### Selection of crystals of space group R-3m that contain oxygen by volume per atom

This entry searches 13 crystals of space group R-3m that contain oxygen for a volume per atom of 11.623 Å³, allowing a deviation of 0.300 Å³. Each candidate is calculated separately with SevenNet-0 in SevenNet 0.13.0.

Each candidate is listed below with its mean atomic mass, a quantity already known:

```json
[
  {"candidate": "NaAlO2", "mean atomic mass (u)": 20.5},
  {"candidate": "Ti4C3O", "mean atomic mass (u)": 30.4},
  {"candidate": "Sr2Pt3O8", "mean atomic mass (u)": 68.3},
  {"candidate": "CuCrO2", "mean atomic mass (u)": 36.9},
  {"candidate": "TlAgO2", "mean atomic mass (u)": 86.1},
  {"candidate": "Ca2Pt3O8", "mean atomic mass (u)": 61.0},
  {"candidate": "ZnCd4O5", "mean atomic mass (u)": 59.5},
  {"candidate": "Hf2NO", "mean atomic mass (u)": 96.7},
  {"candidate": "AlInCu2O4", "mean atomic mass (u)": 41.6},
  {"candidate": "Ba2Pt3O8", "mean atomic mass (u)": 76.0},
  {"candidate": "Mg4ZnO5", "mean atomic mass (u)": 24.3},
  {"candidate": "Zr2HfNb2O10", "mean atomic mass (u)": 47.1},
  {"candidate": "LaAuO2", "mean atomic mass (u)": 92.0}
]
```

The choice follows a trend seen in earlier results for crystals of space group R-3m that contain oxygen, in which a higher mean atomic mass mostly goes with a larger volume per atom.

The first candidate is AlInCu2O4, for which the volume per atom comes out as 12.156 Å³. A lower mean atomic mass is called for, as the last value was too high. For CuCrO2, with a mean atomic mass of 36.9 u, the calculation gives 11.501 Å³. This crystal is the one sought, and the search concludes after two runs.